# Picking a crystal by bulk modulus among crystals that contain germanium

Among 9 crystals that contain germanium, I looked for one with a bulk modulus of 162 GPa, give or take 6 GPa. Each candidate was calculated separately with PBEsol in VASP. Earlier calculations give the following formation energy for the candidates:

```
candidate            formation energy (eV/atom)
VSiGe (I4mm)                            −0.3454
Nb4Co4Si3Ge (P-43m)                     −0.6714
Si3GeO8 (C2/m)                          −2.5496
GeO2 (C2/m)                             −1.7520
BaPd2GeP (P4mm)                         −0.7221
HfGeN2O (I4mm)                          −1.2626
SiGe2SnO8 (C2/m)                        −1.9948
Ge3SnTe4 (R-3m)                         −0.1337
Fe3Ge (Cu3Au type)                      −0.1342
```

For crystals that contain germanium, earlier results suggest that those with a higher formation energy mostly have a lower bulk modulus. That helps narrow down which candidate to try.

Nb4Co4Si3Ge comes first, at 207 GPa. That's too high, so next is a crystal with a higher formation energy: Ge3SnTe4, at −0.1337 eV/atom. It gives 53 GPa. A straight-line fit to the last two points suggests a formation energy of about −0.5143 eV/atom. That makes VSiGe (−0.3454 eV/atom) the best remaining pick, and it comes out at 164 GPa. It's within the tolerance, so this is the one. Total: three runs.